**Crystals of space group P4/mmm: selection by formation energy**

The aim is to find, among 10 crystals of space group P4/mmm, one with a formation energy of -1.9457 eV/atom to within 0.0800 eV/atom. Candidates are calculated one after another using vdW-DF-C09 in SIESTA 5.4.2.

Each candidate's mean nearest-neighbour distance, from earlier calculations, appears in the table below.

| candidate | mean nearest-neighbour distance (Å) |
|---|---|
| SrHf2SnO6 | 2.22 |
| Fe3Co | 2.43 |
| InCuPt2 | 2.77 |
| GeSnTeS | 2.93 |
| ZnNiPt2 | 2.63 |
| Re3MoO12 | 1.87 |
| Ba2RuPbO6 | 2.20 |
| InCuAg2 | 2.82 |
| LiBiS2 | 2.72 |
| La2SnPbO6 | 2.28 |

Guided by earlier results for crystals of space group P4/mmm, in which a larger mean nearest-neighbour distance mostly came with a higher formation energy, the search picks its candidates accordingly. For the first candidate, GeSnTeS, the formation energy comes out as -0.2765 eV/atom. This is too high, so a crystal with a smaller mean nearest-neighbour distance comes next: Fe3Co, whose mean nearest-neighbour distance is 2.43 Å. It gives -0.0198 eV/atom. Contrary to the rule of thumb, Fe3Co gives a value further from the target, which shows that the mean nearest-neighbour distance is not the only factor. Further candidates are calculated. Since the result exceeds the target, the next candidate is Re3MoO12, with a smaller mean nearest-neighbour distance of 1.87 Å. Its result is -1.9747 eV/atom. Since its value falls within the tolerance, this crystal is the one sought.